Setting the lattice parameter c of CdHgSeS (R3m) by adjusting the share of S replaced by Te

I want the share of S replaced by Te at which CdHgSeS (R3m) has a lattice parameter c of 21.2432 Å, to within 0.0600 Å. To find it, I run PBEsol calculations in Quantum ESPRESSO. The settings available to me are 0, 25, 50, 75 and 100 %, and nothing in between.

I start at 100 %, which gives 21.8658 Å. Starting from the extreme setting gave a value that is too high, so I move inward to 50 %. The result is 21.2523 Å. That is close enough to the target of 21.2432 Å, and I stop.